Search among crystals that contain selenium for a target effective electron mass

Among 11 crystals that contain selenium, one with an effective electron mass of 0.909 mₑ, within 0.030 mₑ, is sought. The effective electron mass is calculated for one candidate after another with PBE in GPAW. The minimum direct gap of each candidate is known from earlier calculations and is listed below.

```
candidate             minimum direct gap (eV)
Li3LaSeC (P3m1)                         1.725
Ga2CdSe4 (I-4)                          1.351
Na3BiSe3 (P2_13)                        1.928
Zn6SeS5 (P3m1)                          1.482
CdPbSe2 (R-3m)                          0.727
NaLi2ZrCuSe4 (P-42m)                    2.339
Mg2Zn2TeSe3 (Fmm2)                      1.551
Zn6Te3SeS2 (P31m)                       0.349
MgHg3Ge2Se8 (C2)                        0.562
GaTlTeSe (P4/mbm)                       0.625
CdPbSe2 (P-4m2)                         1.136
```

Earlier results for crystals that contain selenium show that a larger minimum direct gap mostly goes with a larger effective electron mass. This is used to guide the choice.

An effective electron mass of 0.155 mₑ is obtained for the first candidate, Zn6SeS5.

The value lies below the target. The next candidate, NaLi2ZrCuSe4, has a larger minimum direct gap (2.339 eV) and yields 0.897 mₑ.

The crystal sought is thus found after two runs.